# Screening of point defects in crystals that contain cobalt for a given defect formation energy

Among 11 point defects in crystals that contain cobalt, we searched for one with a defect formation energy of 1.807 eV to within 0.090 eV. Each candidate was calculated in turn with PBEsol as implemented in Quantum ESPRESSO 7.5.

Previous calculations give the maximum shift of a host atom of all candidates. They are summarised in the table that follows.

| candidate | crystal structure | defect | max. shift of a host atom (Å) |
|---|---|---|---|
| CoSi2 | fluorite | Co-on-Si antisite, cell of 24 atoms | 0.0 |
| CoNiCu | I4mm | Ni-on-Co antisite, cell of 27 atoms | 0.0 |
| CoAgSi4 | R-3m | Ag interstitial, cell of 25 atoms | 1.2 |
| V2CoO6 | C2/m | O vacancy (site 2 of 3), cell of 26 atoms | 0.6 |
| CoNi | R-3m | Ni-on-Co antisite, cell of 32 atoms | 0.0 |
| CoNi3Si8 | Pm-3m | Si vacancy, cell of 23 atoms | 0.1 |
| Fe7Co | I4/mmm | Fe vacancy (site 1 of 3), −2.4% biaxial strain in the (001) plane, cell of 31 atoms | 0.1 |
| CoNiSi4 | P4/mmm | Ni-on-Si antisite, cell of 24 atoms | 0.1 |
| VAlFeCo | F-43m | Co vacancy, cell of 31 atoms | 0.1 |
| HfCo2 | cubic Laves | Co-on-Hf antisite, cell of 24 atoms | 0.2 |
| Al4Co3Ir | P4/mmm | Co-on-Ir antisite, cell of 32 atoms | 0.1 |

For point defects in crystals that contain cobalt, earlier results indicate that the defect formation energy is mostly higher where the maximum shift of a host atom is larger. The choice of candidates follows this trend.

The first calculation, for the Ni-on-Si antisite in CoNiSi4, gave 1.166 eV. To raise the result, the next candidate needed a larger maximum shift of a host atom. The Co-on-Hf antisite in HfCo2, with 0.2 Å, gave 1.752 eV. It is therefore the crystal that was looked for. The search required two runs.